### Search over strain along [100] under uniaxial stress for a target volume per atom in SrCuTeF (P4/nmm)

The task is to find the strain along [100] under uniaxial stress at which the volume per atom of SrCuTeF (P4/nmm) reaches 20.49 Å³, within 0.02 Å³, using r2SCAN+SOC calculations in the unnamed plane-wave code. The available settings were limited to -2.4, -1.2, 0, +1.2 and +2.4 %.

The first run, at 0 %, gives 20.68 Å³.

So far the result is too high, and because stretching a crystal usually gives it more volume, the search moves to -1.2 %. There the calculation gives 20.59 Å³.

According to a straight line through the two latest runs, the target should be met near -2.5 %. The nearest setting, -2.4 %, gives 20.50 Å³.

That result lies close enough to 20.49 Å³, so no further run is needed.